Question: which of 10 crystals that contain strontium has a mean nearest-neighbour distance of 2.6826 Å, within 0.0300 Å? The mean nearest-neighbour distance is calculated for one candidate at a time, with PBEsol in VASP. Known mean atomic masses of the candidates:

| candidate | mean atomic mass (u) |
|---|---|
| Sr2TiSnO6 (I4/m) | 43.8 |
| BaSrI2F2 (P2_1/m) | 86.1 |
| SrSe2 (I4/mcm) | 81.9 |
| SrNdV2O5 (P4/mmm) | 46.0 |
| SrCd4 (I4/mmm) | 107.5 |
| Sr2GaSbO6 (P4/mbm) | 46.3 |
| Ba2Sr2BiSb (Imm2) | 130.1 |
| SrAlPt (P-6m2) | 103.2 |
| SrPd2 (cubic Laves) | 100.2 |
| BaSrHf2Pd4Bi4 (R3m) | 153.6 |

For crystals that contain strontium, earlier results link a higher mean atomic mass with a larger mean nearest-neighbour distance in most cases. Candidates are picked with this in mind.

Beginning with Sr2GaSbO6 gives 2.0897 Å. To bring the value up, SrAlPt is chosen (mean atomic mass 103.2 u, higher). Result: 2.7659 Å. Drawing a straight line through the two latest points gives a mean atomic mass of roughly 96.2 u. SrPd2, with 100.2 u, is nearest and yields 2.9093 Å. SrPd2 does not fit the trend and moves the value away from the target. The mean atomic mass cannot be the whole story. Since the value is too high, a crystal with a lower mean atomic mass is chosen next. This is SrSe2, with 81.9 u, and it gives 2.6686 Å. Match found. The search ends with this crystal.